The biaxial strain in the (0001) plane at which InAlN2 (R3m) attains a given mean nearest-neighbour distance

Calculations with PBEsol in VASP 6.6.1 serve to find the biaxial strain in the (0001) plane at which the mean nearest-neighbour distance of InAlN2 (R3m) equals 1.959 Å within 0.001 Å. No settings other than -1, 0, +1 and +2 % were accessible to the calculations.

At 0 %, the first run yields 1.951 Å. Since stretching a crystal usually moves its atoms apart and the present value is too low, +2 % is the natural next setting. It yields 1.965 Å. A linear estimate from the last two runs puts the target near +1.1 %. The closest setting available is +1 %, which gives 1.958 Å. This falls within the tolerance, which concludes the search.